Which of 13 films that contain zinc has a band gap of 1.7 eV, within 0.1 eV? We calculated the band gap one candidate at a time with PBE in VASP 6.6.1.

The table below lists the mean nearest-neighbour distance of each candidate, as known from earlier calculations.

```
candidate         crystal structure                     film  mean nearest-neighbour distance (Å)
ZnAuGe2(010)                 Pmn2_1                   13.0 Å                                 2.64
Zn4CdTeS4(11-20)                R3m                    4.0 Å                                 2.32
ZnGa2Au3(001)                     –  10 Å, Zn at the surface                                 2.62
CaZn2As2(10-11)               P-3m1                   12.9 Å                                 2.59
La3ZnAl2Ga3(100)                  –  13 Å, Zn at the surface                                 2.85
ZnCdSe2(11-20)                 P3m1                    8.4 Å                                 2.49
Zn2CdO3(11-20)                 P3m1                    6.7 Å                                 1.96
ZnSe(10-10)                wurtzite                   14.0 Å                                 2.44
ScZnInO4(11-20)                 R3m                    8.6 Å                                 2.01
CaZn3Se4(010)                  Amm2                    5.1 Å                                 2.45
SrZn2As2(11-20)               P-3m1                    4.3 Å                                 2.60
ZnCdSeS(11-20)                 P3m1                    6.1 Å                                 2.41
La2ZnP2Te(11-20)              P-6m2                    9.2 Å                                 2.57
```

Among films that contain zinc, a larger mean nearest-neighbour distance has mostly gone with a smaller band gap in earlier results, and this guides which candidate to try.

The search began with ZnAuGe2(010), with a result of 0.0 eV.

The result is under the target, so the next choice was ScZnInO4(11-20), with its smaller mean nearest-neighbour distance of 2.01 Å. It gives 1.7 eV.

The result falls within the tolerance, so this is the crystal the search was looking for.